Sought: a crystal among 14 crystals that contain indium with an effective hole mass of 0.741 mₑ, to within 0.060 mₑ. Calculations use PBE in VASP 6.6.1, one candidate after another.

Earlier calculations give the minimum direct gap of each candidate, as listed below.

<table>
<tr><th>candidate</th><th>structure</th><th>minimum direct gap (eV)</th></tr>
<tr><td>AlIn3P4</td><td>P-43m</td><td>1.066</td></tr>
<tr><td>Al8GaInAs10</td><td>Cm</td><td>1.190</td></tr>
<tr><td>Al3In2Sb4As</td><td>Imm2</td><td>0.316</td></tr>
<tr><td>AlGa4InN6</td><td>Cm</td><td>1.529</td></tr>
<tr><td>In3ICl2</td><td>P-6m2</td><td>1.178</td></tr>
<tr><td>La2GaInO6</td><td>R-3</td><td>3.176</td></tr>
<tr><td>Al3In2As5</td><td>C2</td><td>0.811</td></tr>
<tr><td>CeIn2PbO6</td><td>R32</td><td>0.657</td></tr>
<tr><td>ScGa2InS6</td><td>P-3m1</td><td>0.335</td></tr>
<tr><td>ScAlIn2N4</td><td>P3m1</td><td>0.912</td></tr>
<tr><td>ScInN2</td><td>C2</td><td>1.741</td></tr>
<tr><td>AlIn3P4</td><td>Pmm2</td><td>0.960</td></tr>
<tr><td>AlIn7P8</td><td>P-42m</td><td>0.733</td></tr>
<tr><td>RbInTe2</td><td>I4/mcm</td><td>1.339</td></tr>
</table>

Within crystals that contain indium, minimum direct gap and effective hole mass mostly rise together in earlier results, with a larger minimum direct gap giving a larger effective hole mass. This guides which candidate comes next. AlIn7P8 comes first. Its effective hole mass is 0.147 mₑ. Since the value is too low, RbInTe2 follows, with its larger minimum direct gap of 1.339 eV. The result is 0.742 mₑ. This crystal is the one that was looked for, so the search ends here.